Among 14 crystals of space group R3m, I looked for a maximum zone-centre phonon frequency without LO shift of 220.8 cm⁻¹ to within 20.0 cm⁻¹, calculating one candidate at a time with PBE in the unnamed code. I started from earlier calculations, which provide the bulk modulus of every candidate, as listed below.

<table>
<tr><th>candidate</th><th>bulk modulus (GPa)</th></tr>
<tr><td>AlGa2In2Sb5</td><td>41.5</td></tr>
<tr><td>Si4PbC5</td><td>176.6</td></tr>
<tr><td>Al4P3N</td><td>92.8</td></tr>
<tr><td>YSc2InN4</td><td>176.6</td></tr>
<tr><td>RbLuSO</td><td>57.5</td></tr>
<tr><td>Ga4SbAsP2</td><td>60.9</td></tr>
<tr><td>LuScPt2Bi2</td><td>94.8</td></tr>
<tr><td>Al4SbAsP2</td><td>67.4</td></tr>
<tr><td>V2MnCoBi2</td><td>131.9</td></tr>
<tr><td>In4SbAsP2</td><td>48.7</td></tr>
<tr><td>AlInO3</td><td>182.0</td></tr>
<tr><td>CdHgTeS</td><td>39.7</td></tr>
<tr><td>ZnBe3Te2S2</td><td>65.4</td></tr>
<tr><td>Bi5Sb3</td><td>31.3</td></tr>
</table>

Earlier results for crystals of space group R3m show that those with a higher bulk modulus mostly have a higher maximum zone-centre phonon frequency without LO shift, and I used this to guide my choice.

I began with Al4SbAsP2 and got 435.2 cm⁻¹. Since the value is too high, I chose CdHgTeS, with a bulk modulus of 39.7 GPa, which is lower. The result is 240.4 cm⁻¹. With this, the search is over: this crystal is the one I was after.